## Screening crystals of space group P4/nmm that contain bromine by their band gap

The task is to find, among 9 crystals of space group P4/nmm that contain bromine, one with a band gap of 1.339 eV (within 0.090 eV). Candidates are calculated one by one using rVV10 in the unnamed plane-wave code. Here is the mean nearest-neighbour distance of each candidate, from earlier calculations.

\begin{tabular}{lr}
\hline
candidate & mean nearest-neighbour distance (Å) \\
\hline
BiBrO & 2.65 \\
AgPbSeBr & 2.78 \\
AgPbSBr & 2.73 \\
AgPbBrO & 2.61 \\
GeSnBr4 & 2.80 \\
BaSnBr4 & 3.02 \\
SrSnBr4 & 2.98 \\
SnPbBr4 & 2.98 \\
CdSnBr4 & 2.85 \\
\hline
\end{tabular}

We can use a trend seen before in crystals of space group P4/nmm that contain bromine: a larger mean nearest-neighbour distance mostly comes with a larger band gap. It points to the next candidate.

We start with AgPbBrO and get 0.000 eV. The value falls short, so we pick GeSnBr4, with a larger mean nearest-neighbour distance of 2.80 Å. Its result is 1.370 eV. That matches 1.339 eV within the tolerance, so this is our crystal.